The question was at which biaxial strain in the (001) plane the density of Cr2FeSe2S2 (C2/m) comes to 5.19 g/cm³, within 0.01 g/cm³. I answered it by calculations with PBE in GPAW 26.7.0. As it stands, we can compute results at -1.6, -0.8, 0, +0.8 and +1.6 % and at no other settings.

The calculation at +0.8 %, the first of the series, gave 5.15 g/cm³. It is known that stretching a crystal usually lowers its density. As the value was too low, the next run used 0 %, and the result was 5.21 g/cm³. I was not able to find a setting that reaches the target. The results for 0 % and +0.8 %, which are adjacent among the available settings, bracket 5.19 g/cm³ without either being within the tolerance. The closest result is that of 0 %, 5.21 g/cm³. On a straight line between the two, the target would be reached at about +0.27 %.